In this exercise we ask at which strain along [100] under uniaxial stress the transverse strain of Pb3SeS2 (Immm) reaches -0.540 %, within 0.050 %. We answer it with PET-MAD-S 1.6 calculations in UPET. Keep in mind that results can be obtained for -1.5, -0.75, +0.75 and +1.5 % only, so those are the settings we can check.

Run one is at -1.5 % and yields 0.519 %. The value so far is too high. Since a crystal that is stretched in one direction usually shrinks across it, the next setting should be -0.75 %. It gives 0.259 %. A linear estimate from the last two runs puts the target at roughly +1.55 %. The nearest setting we can use is +1.5 %, which gives -0.517 %. The result falls within the tolerance, so the search is finished after three runs.